Screening crystals that contain tungsten by formation energy

Task: among 13 crystals that contain tungsten, find one with a formation energy of -0.54 eV/atom, within 0.10 eV/atom. I compute one candidate at a time, using LDA in VASP 6.6.1.

The mean atomic mass is known in advance for all candidates:

| candidate | mean atomic mass (u) |
|---|---|
| TaCrWC (P-6m2) | 107.20 |
| FeW3 (R-3m) | 151.84 |
| W4MoN5 (P-6m2) | 90.13 |
| Ta2W3C2N3 (Pm) | 97.95 |
| TaCrWC (P-3m1) | 107.20 |
| TiWC2 (R-3m) | 63.93 |
| W2Si3Ge (I4_1md) | 87.43 |
| Ti2NbWO8 (Cm) | 41.71 |
| Li4WO4 (I4/mmm) | 30.62 |
| Pt4W (I4/m) | 192.83 |
| TaNbWP3 (P3m1) | 91.77 |
| CsKWF6 (P4_2/mmc) | 52.20 |
| CaWO4 (I4_1/a) | 47.99 |

Earlier results for crystals that contain tungsten show that those with a higher mean atomic mass mostly have a higher formation energy. I use this to choose candidates.

CsKWF6 comes first. It gives -2.73 eV/atom.

Below target. The next choice is FeW3, with a higher mean atomic mass of 151.84 u, giving 0.15 eV/atom.

That is above the target. Next is TaCrWC (P-6m2), with a lower mean atomic mass of 107.20 u. Result: 0.07 eV/atom.

Too high. Moving to a lower mean atomic mass, the next choice is W2Si3Ge (87.43 u), which yields -0.32 eV/atom.

Linear estimate: the target lies near a mean atomic mass of 76.28 u. The closest remaining candidate is TiWC2 (63.93 u), which gives -0.53 eV/atom.

That is the crystal sought. I needed five runs to find it.